Goal: a maximum zone-centre phonon frequency without LO shift of 571.8 cm⁻¹ ± 2.0 cm⁻¹ for ZrSO (P4/nmm), by varying the biaxial strain in the (001) plane. Calculations: PBE, VASP 6.6.1. Runs are possible only at -1.5, -0.75, 0, +0.75 and +1.5 %.

First, at 0 %, the result is 550.0 cm⁻¹. Too low, but which way to go is not yet known. At +1.5 %: 529.0 cm⁻¹. A straight line through the last two runs reaches the target near -1.56 %. The nearest available setting, -1.5 %, gives 571.1 cm⁻¹. This lies within the tolerance. Done after three runs.